Finding the biaxial strain in its plane at which ZrSn3S8 (single layer) reaches a wanted electron affinity

Question: for which biaxial strain in its plane is the electron affinity of ZrSn3S8 (single layer) equal to 5.903 eV, within 0.010 eV? I settle it with calculations at the r2SCAN level in GPAW. Only the following settings can be computed: -2.4, -1.2, 0, +1.2 and +2.4 %.

My first calculation is at 0 %, and the result is 5.848 eV. The result falls short of the target. I do not yet know the direction, so I try +1.2 % next, giving 5.898 eV. This satisfies the tolerance, so no further run is needed.